**Screening crystals that contain oxygen for volume per atom**

Among 11 crystals that contain oxygen, the one sought has a volume per atom of 16.3 Å³, allowing 0.2 Å³. Its volume per atom is obtained candidate by candidate with PBE+U in VASP.

Known values of mean atomic mass for all candidates are listed below.

```
candidate	mean atomic mass (u)
Mg2Ni2OF6 (Fd-3m)	26.9
K2Co3O4 (C2/c)	35.4
Cs2Mn3O4 (C2/c)	55.0
Ba3FeRu2O9 (P6_3/mmc)	54.3
Sr5Fe2MoO10 (I4/mmm)	44.8
Sr2NiB2O6 (P2_1/c)	32.0
Cr4CdO7 (C2/c)	36.0
Ba2VGe2O8 (P4bm)	46.1
SrLa3VO8 (Cmcm)	52.6
MgNi4O5 (P4/mmm)	33.9
CaPrCr2O6 (Pmn2_1)	38.1
```

The choice is guided by earlier results for crystals that contain oxygen: those with a higher mean atomic mass mostly have a larger volume per atom.

Starting with SrLa3VO8 gives 16.6 Å³. Too high a value calls for a lower mean atomic mass. The candidate Ba2VGe2O8, with 46.1 u, is calculated next and gives 16.3 Å³. The search ends here, since this crystal meets the target of 16.3 Å³.